**Screening crystals that contain bismuth for a target formation energy**

The search covers 12 crystals that contain bismuth, with a target formation energy of -0.867 eV/atom and a tolerance of 0.030 eV/atom. The formation energy of one candidate at a time is calculated with PBE+D3(BJ) in GPAW.

For every candidate, the mean atomic mass is known in advance, as listed here.

```
candidate          mean atomic mass (u)
Bi2PSe3 (P3m1)                      114
Bi2Te3 (R-3m)                       160
Bi4Se5S (C2/m)                      126
Bi4Te3Se3 (P2/m)                    146
BiSBr (Pnma)                        107
RuBiO3 (R-3)                         72
Bi4AsTe3SeBr (Cm)                   145
NbBiSe2S2 (P3m1)                     87
TiHgBi2O6 (P4mm)                     76
BiAsPI (P3m1)                       110
Bi2Sb2Te3S3 (Cm)                    114
VBiTe2Se2 (P2/m)                    112
```

In earlier results for crystals that contain bismuth, the formation energy is mostly higher when the mean atomic mass is higher. This relation is used to select the next candidate. Candidate 1 is Bi2Te3, and the result is -0.225 eV/atom. The result is too high. The next candidate, Bi2PSe3, has a lower mean atomic mass (114 u) and gives -0.183 eV/atom. The result for Bi2PSe3 moved away from the target, contrary to the working rule, so the mean atomic mass does not determine the outcome alone. The search continues. With the result too high, the search turns to a lower mean atomic mass. RuBiO3, with 72 u, gives -0.886 eV/atom. The result agrees with the target of -0.867 eV/atom within the tolerance. The search ends with this crystal.